Targeting a specified density in TaNbO5 (P2_1/m) through control of biaxial strain in the (001) plane

The aim is to find the biaxial strain in the (001) plane at which the density of TaNbO5 (P2_1/m) reaches 5.616 g/cm³, within 0.010 g/cm³. This is determined by a series of SevenNet-l3i5 calculations in SevenNet. Calculations are available only at the following settings: 0, +1.2, +2.4 and +3.6 %.

A first calculation is made at 0 % and returns 5.894 g/cm³. The result up to this point is too high. Given that stretching a crystal usually lowers its density, the setting +2.4 % is examined next. It gives 5.715 g/cm³. A straight line through the last two results reaches the target at about +3.7 %. The nearest available setting, +3.6 %, gives 5.615 g/cm³. This is within the tolerance around the target, and no further runs are needed. The search required three runs in total.

The runs described above are listed below in the order in which they were carried out.

| strain (%) | density (g/cm³) |
|---|---|
| 0 | 5.894 |
| 2.4 | 5.715 |
| 3.6 | 5.615 |